**Search for a target electron affinity among films that contain indium**

The aim was to find which of 10 films that contain indium has an electron affinity of 3.487 eV, within 0.040 eV. Candidates were calculated one after another using PBE0@PBE in GPAW 26.7.0. The calculations used structures that had previously been relaxed with PBE.

Previous calculations give the band gap of all candidates. They are summarised in the table that follows.

```
candidate,crystal structure,film,band gap (eV)
AlGaIn2N4(11-20),P3m1,6.7 Å,2.58
GaInO3(0001),R-3,4.8 Å,3.49
InAlN2(110),I-42d,6.7 Å,2.62
AlIn2AsP2(11-20),P3m1,6.2 Å,1.92
Al3In2N5(11-20),–,"8 Å, In at the surface",2.43
In2S3(10-11),R-3c,8.2 Å,2.86
AlGaInP3(11-20),P3m1,6.0 Å,1.97
InN(11-20),–,"7 Å, In at the surface",1.67
LiInSe2(010),Pna2_1,12.8 Å,3.33
AlGa2InP4(010),Cm,5.9 Å,1.90
```

The search is guided by a trend seen in earlier results for films that contain indium. In these, a larger band gap is mostly accompanied by a smaller electron affinity. The first candidate was Al3In2N5(11-20), with an electron affinity of 3.574 eV. To lower the result, the next candidate needed a larger band gap. AlGaIn2N4(11-20), with 2.58 eV, gave 3.980 eV. With AlGaIn2N4(11-20), the result moved away from the target. This shows that the band gap is not the whole story. To lower the result, the next candidate needed a larger band gap. GaInO3(0001), with 3.49 eV, gave 3.495 eV. It is therefore the crystal that was looked for. The search required three runs.